Finding the biaxial strain in the (001) plane that gives Na2CrInO4 (C2/m) the wanted in-plane stress

The question here is which biaxial strain in the (001) plane gives Na2CrInO4 (C2/m) an in-plane stress of 2.890 GPa, within 0.300 GPa, and we settled it with PBE calculations in VASP 6.6.1. Calculations are available only at -1.5, -0.75, +0.75 and +1.5 %, so the answer is limited to these settings.

The first run, at −1.5 %, gives −3.534 GPa. It is known that more stretching needs more tensile stress. As the value so far is too low, the search turned to +0.75 %, where the result was 1.571 GPa. A linear estimate from the last two runs points to about +1.33 %. We used +1.5 %, as near to this as possible, and found 3.022 GPa. The target, 2.890 GPa, is thus reached within the tolerance after three runs, and the search ends.